**Finding a crystal with a given density among crystals that contain nickel**

The task is to find, among 11 crystals that contain nickel, one with a density of 11.393 g/cm³, within 0.300 g/cm³. Candidates are calculated one after another with PBEsol in GPAW. The mean atomic mass of each candidate is already known and is listed below.

```
candidate         structure  mean atomic mass (u)
Ni2WMo                 Pmm2                 99.29
ZrNi4Pd               F-43m                 72.07
CoNi2              fluorite                 58.77
CoNi3Si8               Pmmm                 38.31
RbNiF3     cubic perovskite                 40.23
In2NiAg                P2/m                 99.05
Nb2Co3Ni           P6_3/mmc                 70.22
NiPtSi                I-4m2                 93.95
Al2Ni             CdI2 type                 37.55
NbAl5Ni4             P4/mmm                 46.26
Co2NiCu              I4/mmm                 60.03
```

Earlier results for crystals that contain nickel show that those with a higher mean atomic mass mostly have a higher density, and we use this to guide the choice.

1. The search begins with Co2NiCu, for which the density is 9.304 g/cm³.
2. Because the last result is too low, the next choice is Nb2Co3Ni, a crystal with a higher mean atomic mass (70.22 u). It gives 9.466 g/cm³.
3. The value is too low. NiPtSi, whose mean atomic mass is higher at 93.95 u, comes next and gives 11.298 g/cm³.

This crystal meets the target within the tolerance, and no further candidates need to be checked.